### Finding the pressure that gives ReWO6 (P4/mmm) the wanted volume per atom

This memo records a search for the pressure at which ReWO6 (P4/mmm) reaches a volume per atom of 12.89 Å³, give or take 0.03 Å³. All runs use PET-MAD-S 1.6 in UPET. My runs are limited to 0, 2.5, 5, 7.5 and 10 GPa.

A first calculation at 7.5 GPa yields 13.02 Å³. It is known that pressure lowers the volume per atom. The value I have is too high, so I stepped to 10 GPa on the appropriate side and obtained 12.90 Å³. That is within tolerance, so I stopped there.